At which biaxial strain in the (010) plane does the in-plane stress of Ti2CoNiSi2 (Amm2) reach -9.04 GPa, within 0.80 GPa? We answered this with calculations using MACE-MPA-0 in MACE. The available runs are restricted to -3, -1.5, +1.5 and +3 %, and intermediate settings were not computed.

The first run, at +3 %, gives 7.26 GPa. It is known that more stretching needs more tensile stress. As the value so far is too high, the search turned to -1.5 %, where the result was -4.38 GPa.

The last two runs, joined by a straight line, suggest roughly -3.3 %, and the nearest setting we could use, -3 %, yields -9.42 GPa. That is close enough to the target, -9.04 GPa, and the search stops here after three runs.

The table below lists all runs described above, in the order in which they were made.

| strain (%) | in-plane stress (GPa) |
|---|---|
| 3 | 7.26 |
| -1.5 | -4.38 |
| -3 | -9.42 |